The search looks among 10 crystals of four elements for one with a Debye temperature of 323.2 K, within 10.0 K. Each candidate is calculated in turn with PBE+D3(BJ) in SIESTA. Earlier calculations provide the volume per atom of all candidates. They are collected in the table below.

| candidate | structure | volume per atom (Å³) |
|---|---|---|
| K2MgH2F2 | I4/mmm | 15.744 |
| KAgSnF6 | F-43m | 19.298 |
| Ba2InSbO6 | P4/mmm | 15.013 |
| ZnIn4HgS8 | F-43m | 22.564 |
| ZnCdHgS3 | P3m1 | 23.826 |
| AlGaIn2O6 | P-6m2 | 11.549 |
| Mg6SiGeSn | Imm2 | 22.466 |
| GaInAsN | I2_12_12_1 | 19.270 |
| CsSnI2Cl | Pmmm | 41.645 |
| RbLuAsI | R3m | 33.219 |

Among crystals of four elements, a larger volume per atom mostly goes with a lower Debye temperature, according to earlier results. The search made use of this.

The first candidate is ZnIn4HgS8. Its Debye temperature is 226.3 K.

The value is too low. The search moves to a smaller volume per atom. K2MgH2F2, with 15.744 Å³, gives 423.3 K.

By a linear estimate, the target lies at a volume per atom of about 19.209 Å³. The nearest candidate left is GaInAsN (19.270 Å³). It gives 316.3 K.

This crystal is the one sought. The search needed three runs in total.